**Finding the right strain along [11-20] under uniaxial stress for a target density of WMoTe2Se2 (P-6m2)**

For WMoTe2Se2 (P-6m2), which strain along [11-20] under uniaxial stress brings the density to 8.33 g/cm³, give or take 0.01 g/cm³? We find out by running rev-vdW-DF2 in VASP 6.6.1. In this set of calculations, runs are possible at -2, -1, 0, +1 and +2 % and nowhere in between.

At 0 %, the first result is 8.38 g/cm³. We are too high at the moment. Recall that stretching a crystal usually lowers its density. Following that, we try +2 % next, which gives 8.29 g/cm³. The last two runs, joined by a straight line, point to roughly +1.1 %. We take +1 %, the nearest option, which gives 8.33 g/cm³. That meets the target, so we stop after three runs.